The runs below search 10 crystals of three elements for one whose Debye temperature is 494.6 K, allowing 20.0 K either way. Each run covers one candidate and uses r2SCAN in the unnamed plane-wave code. The following table shows the mean atomic mass of all candidates, known in advance.

\begin{tabular}{lrr}
\hline
candidate & structure & mean atomic mass (u) \\
\hline
BaHfZn2 & P4/mmm & 112 \\
MgTiO3 & R-3 & 24 \\
ZnSnO3 & R32 & 46 \\
Nb6CoRh & Pm-3 & 90 \\
NiPt3Si4 & Pm & 95 \\
In5Sb2P3 & I-4m2 & 91 \\
Ti2AlB & P6\_3/mmc & 33 \\
TiWC & P3m1 & 81 \\
LiTaO3 & R3c & 47 \\
HfNbN & P3m1 & 95 \\
\hline
\end{tabular}

Within crystals of three elements, previous results show an opposite trend between the two properties: as the mean atomic mass increases, the Debye temperature mostly decreases. The next candidate is chosen with this in mind. The search starts with HfNbN, whose Debye temperature turns out to be 455.2 K. That is below the target. The next candidate therefore has a lower mean atomic mass: Nb6CoRh, at 90 u, which gives 414.4 K. Nb6CoRh did not follow the rule of thumb: its result lies further from the target. The mean atomic mass is therefore not all that matters. The search goes on. To bring the result up, the search picks a crystal with a lower mean atomic mass: LiTaO3 (47 u). It gives 531.0 K. Too high, so the next choice is TiWC, whose mean atomic mass is higher (81 u). The result is 498.9 K. It matches the target of 494.6 K, so the search ends here.